# Finding the biaxial strain in the (010) plane at which Ta2GeTe (Imm2) reaches a target Fermi velocity

In this exercise, we look for the biaxial strain in the (010) plane at which Ta2GeTe (Imm2) has a Fermi velocity of 3.77 ×10⁵ m/s, to within 0.02 ×10⁵ m/s. The calculations use PBEsol in VASP. In this exercise, calculations are limited to -3, -1.5, 0, +1.5 and +3 %.

Starting at +1.5 %, we obtain 3.85 ×10⁵ m/s. We are above the target. To find out which direction helps, we run at 0 % as well, which gives 3.78 ×10⁵ m/s. This lies within the tolerance of the target, so no further runs are needed.